### Screening films with (110) faces that contain oxygen by ionisation energy

I looked for a crystal among 13 films with (110) faces that contain oxygen with an ionisation energy of 6.58 eV within 0.10 eV, calculating one candidate at a time with HSE06 in VASP. Structure relaxation was done earlier, with PBE. The band gap for each candidate, from earlier calculations:

```
candidate      crystal structure                    film  band gap (eV)
Na2HgO2(110)                   –  7 Å, Hg at the surface          3.394
TiSnO4(110)               I4_1md                   9.5 Å          3.864
BiVO4(110)              I4_1/amd                   5.2 Å          4.654
SiCO4(110)                C222_1                   4.5 Å          8.333
AlHO2(110)                  Pnma                   6.9 Å          4.789
MgZn2O3(110)              Cmc2_1                   9.7 Å          3.471
Si7S12O2(110)                  –  14 Å, O at the surface          4.313
In2Ge2O7(110)               C2/m                  10.6 Å          3.160
MgZnO2(110)               P4/mmm                   4.3 Å          2.713
ZnO(110)               rock salt                  10.7 Å          1.343
CdO(110)             zinc blende                   7.3 Å          1.751
SiO2(110)                 rutile                   9.0 Å          5.228
ZrO2(110)               I4_1/amd                   7.1 Å          4.789
```

Earlier results for films with (110) faces that contain oxygen point to a rule that holds for most of them: a larger band gap goes with a higher ionisation energy. The candidates were picked on that basis.

The first candidate is SiO2(110), with an ionisation energy of 9.04 eV. That is too high, so the next candidate has a smaller band gap: CdO(110), at 1.751 eV. It gives 6.60 eV. So this crystal is the one that was wanted, and no further candidates need to be checked.